# Picking out one of the crystals that contain barium by its band gap

So here's the problem: of 10 crystals that contain barium, which one has a band gap of 6.1 eV, to within 0.2 eV? We'll compute the band gap one candidate at a time, with GLLB-SC in GPAW 26.7.0. Before these calculations, the crystal structures had already been relaxed with PBE. Here's the mean atomic mass of each candidate, known before we start.

```
candidate     structure  mean atomic mass (u)
BaZr2SnO6        P4/mmm                 53.45
BaZrO3           I4/mcm                 55.31
Ba2Hf2SO5          Pmmm                 74.37
Ba2ZrTiO6          Amm2                 50.97
BaCdAsF          P4/nmm                 85.92
Ba2YBiO6          Fm-3m                 66.85
BaMg2As2          P-3m1                 67.16
Ba2NF             P-3m1                 76.92
Ba2SrZr2SnO9       P3m1                 53.83
BaSrZr2O6        P4/mmm                 50.34
```

For crystals that contain barium, the mean atomic mass and the band gap have mostly moved in opposite directions in earlier results: a higher mean atomic mass, a smaller band gap. That tells us where to look next. The first candidate is Ba2SrZr2SnO9, which gives 7.0 eV. Since that's too high, we look for a higher mean atomic mass. For BaZrO3 the mean atomic mass is 55.31 u, and the result is 6.1 eV. So this crystal is the match, and the search ends after two runs.